At what strain along [0001] under uniaxial stress does the mean nearest-neighbour distance of BiSb (R3m) reach 2.9835 Å, to within 0.0004 Å? We answer this with calculations using LDA in VASP 6.6.1. Runs are available at 0, +1.5, +3 and +4.5 % only, so the answer must be sought among these settings.

Starting at 0 %, the result is 2.9889 Å. The opening run, at an extreme setting, gave too high a value. That leaves settings on a single side. Next is +1.5 %, with a result of 2.9863 Å.

A straight line through the last two runs reaches the target at about +3.1 %. The nearest available setting is +3 %, which gives 2.9836 Å. We are within the tolerance, so the search is complete.